### Biaxial strain in the (001) plane needed for the target density of Nb2CN (Imm2)

Goal: the biaxial strain in the (001) plane at which the density of Nb2CN (Imm2) reaches 7.547 g/cm³, within 0.007 g/cm³. Calculations with SevenNet-0 in SevenNet answer this. Calculations can be run at 0, +0.5, +1 and +1.5 % and at no other settings.

The first result, at 0 %, is 7.633 g/cm³. The value so far is too high. Since stretching a crystal usually lowers its density, the next run used +1 %, which gave 7.543 g/cm³. This is close enough to the target, and the search ends after two runs. An interpolation between the runs gives about +0.956 % for exactly 7.547 g/cm³.